### Finding the biaxial strain in the (001) plane that sets the volume per atom of ZnSe (zinc blende)

The target is a volume per atom of 24.064 Å³ for ZnSe (zinc blende), with a tolerance of 0.020 Å³. The biaxial strain in the (001) plane is varied, and each setting is calculated with PBE in SIESTA 5.4.2. Only the values -1, -0.5, 0, +0.5 and +1 % can be sampled in the calculations.

The first run, at 0 %, gives 24.232 Å³. The last value was too high. It is known that stretching a crystal usually gives it more volume. This points to -0.5 % as the next setting. The run gave 24.149 Å³. From a straight line through the last two points, the target lies at about -1.01 %. The run at -1 % gives 24.052 Å³. This result lies close enough to the target of 24.064 Å³. The search stops after three runs.